The biaxial strain in the (0001) plane at which HgAs2O6 (P-31m) reaches the target maximum zone-centre phonon frequency without LO shift

This search looks for the biaxial strain in the (0001) plane at which the maximum zone-centre phonon frequency without LO shift of HgAs2O6 (P-31m) equals 698.99 cm⁻¹, with a tolerance of 0.80 cm⁻¹. The calculations are done with PBEsol in VASP. Results can be obtained at 0, +0.75, +1.5 and +2.25 %, but not at intermediate settings.

The search begins at 0 %, which gives 703.96 cm⁻¹.

A value too high at the extreme setting leaves settings on one side only. Of these, +0.75 % comes next. Its result is 698.66 cm⁻¹.

This is within the tolerance, and the search ends.

Exactly 698.99 cm⁻¹ would correspond, by interpolation, to about +0.703 %.